This part of the report searches 10 crystals of space group R3 for one with a transverse speed of sound of 3.33 km/s, within 0.04 km/s, and the transverse speed of sound of each candidate is calculated in turn with PBEsol in VASP.

Earlier calculations provide the volume per atom of all the candidates, and these values are collected in the following table.

| candidate | volume per atom (Å³) |
|---|---|
| Y3AlO6 | 12.5 |
| Mg2HfSnO6 | 11.4 |
| Ba3Al3Si2GeH3 | 20.4 |
| ScAl2BiO6 | 10.4 |
| Al2Ga3InN6 | 11.7 |
| Li7BiO6 | 9.8 |
| Mg2TiSnO6 | 10.8 |
| Lu2InSbO6 | 13.7 |
| LuAl3O6 | 9.5 |
| Nb3V3CoRh | 14.5 |

Earlier results for crystals of space group R3 show that those with a larger volume per atom mostly have a lower transverse speed of sound, and this trend was used to guide the choice of candidates. I started with Al2Ga3InN6, and its transverse speed of sound comes out as 4.25 km/s. Since the result is too high, I chose a crystal with a larger volume per atom next, namely Nb3V3CoRh (14.5 Å³), and it gives 3.33 km/s. That is within the tolerance, which identifies this crystal as the one being searched for.